# Fe (bcc): mean nearest-neighbour distance as controlled by biaxial strain in the (001) plane

The question addressed here is what biaxial strain in the (001) plane gives Fe (bcc) a mean nearest-neighbour distance of 2.4936 Å, to within 0.0020 Å. Each step is a calculation with EAM, carried out in LAMMPS 22 Jul 2025. The available settings are limited to -3, -1.5, 0, +1.5 and +3 %.

Run 1 is at 0 % and gives 2.4825 Å.

The value so far is too low. Since stretching a crystal usually moves its atoms apart, the next run used +1.5 %, which gave 2.4926 Å. The value is accepted, being within the tolerance, and the search ends.